The task is to find the strain along [0001] under uniaxial stress at which Al5GaN6 (P3m1) has a band gap of 5.217 eV, to within 0.020 eV. The calculations use PBE0@PBE in GPAW. Before these calculations, the structures were relaxed with a different method, PBEsol. Only the following settings are available for runs: -1.2, 0, +1.2 and +2.4 %.

A first calculation at 0 % yields 5.505 eV. The first value lies above the target. To learn which way to move, we add a run at +1.2 %, giving 5.371 eV. From a straight line through the last two points we estimate +2.6 %. The closest setting available is +2.4 %, giving 5.228 eV. This result is close enough to the target of 5.217 eV, and we stop here after three runs.